The task is to find the share of Se replaced by S at which MgSe (zinc blende) has a mean nearest-neighbour distance of 2.491 Å, to within 0.006 Å, using calculations with HSE06 in VASP. The calculations in this exercise can only be run at the following settings: 0, 25, 50 and 100 %.

The first calculation, at 25 %, yields 2.509 Å.

That is above the target, but one point is not enough to know in which direction to move. A second run at 0 % gives 2.574 Å.

This step took us the wrong way. On the other side, at 100 %, the calculation gives 2.450 Å.

A straight line through the last two runs reaches the target at about 67 %. The nearest available setting is 50 %, and it gives 2.490 Å.

Since the value now falls within the tolerance, no further runs are needed, and the search finishes after four runs.